Choice of share of Pb replaced by Cd for a set density of PbS (rock salt)

This entry seeks the share of Pb replaced by Cd at which PbS (rock salt) has a density of 6.8 g/cm³. A deviation of 0.1 g/cm³ is accepted. The runs use HSE06 in the unnamed plane-wave code. Only the settings 0, 25, 50, 75 and 100 % are available for runs.

The search starts at 75 %. The value there is 6.4 g/cm³.
The value is too low. One run gives no direction. The second run, at 25 %, yields 7.1 g/cm³.
By a linear estimate, the target lies near 46 %. The next run uses 50 %, which is nearest. It gives 6.8 g/cm³.
This is close enough to the target. No further runs are needed.